For MnFe2Pt (Pmm2), the question is which strain along [010] under uniaxial stress brings the density of states near the Fermi level to 0.796 states/eV per atom within 0.007 states/eV per atom. Calculations with revTPSS in VASP 6.6.1 were used to find out. The crystal structures had already been relaxed with PBE before these calculations were done. Only a fixed set of settings was available for the calculations, namely -3, -1.5, 0, +1.5 and +3 %, so the answer has to be one of these.

A first run was made at 0 %, and the result is 0.742 states/eV per atom. The value is below the target, but with only one result the direction is unclear, so I tried +1.5 % next, which gives 0.719 states/eV per atom. A linear estimate from the last two runs puts the target at roughly -3.5 %, so the next run was at -3 %, the closest setting available. It gives 0.798 states/eV per atom. This is within the tolerance, so the search ended here.